Screening crystals that contain calcium for a prescribed maximum zone-centre phonon frequency without LO shift

To identify which of 16 crystals that contain calcium has a maximum zone-centre phonon frequency without LO shift of 402 cm⁻¹ within 20 cm⁻¹, we compute the maximum zone-centre phonon frequency without LO shift of individual candidates sequentially with PBE in CP2K.

The mean atomic mass of each candidate, already known, is listed below.

| candidate | mean atomic mass (u) |
|---|---|
| CaTi2PbO6 (I4mm) | 44 |
| Ca2CuAsO4 (P4/mmm) | 35 |
| Ca2SbPO6 (Fm-3m) | 33 |
| Ca2PbCl6 (P-3m1) | 56 |
| Ca2SbCl (P3m1) | 59 |
| SrCaTi2O6 (I-42m) | 32 |
| CaGeCS (Pmm2) | 39 |
| BaCaZn2Ge2 (P-6m2) | 76 |
| BaCa2AsP (P4mm) | 65 |
| CaSi (Cmcm) | 34 |
| BaCaIN (Pmm2) | 80 |
| CaZnO2 (P-6m2) | 34 |
| CaZnAsI (R3m) | 77 |
| CaSe (rock salt) | 60 |
| CaOsO3 (I4/mcm) | 56 |
| CaTiSO2 (P4/mmm) | 30 |

Earlier results for crystals that contain calcium show that those with a higher mean atomic mass mostly have a lower maximum zone-centre phonon frequency without LO shift. This tendency guides the choice of candidates.

The search starts with CaOsO3, which gives 813 cm⁻¹. With the result too high, BaCaIN is selected for its higher mean atomic mass (80 u). Its calculated value is 397 cm⁻¹. Its result meets the target of 402 cm⁻¹, so this is the crystal that was looked for.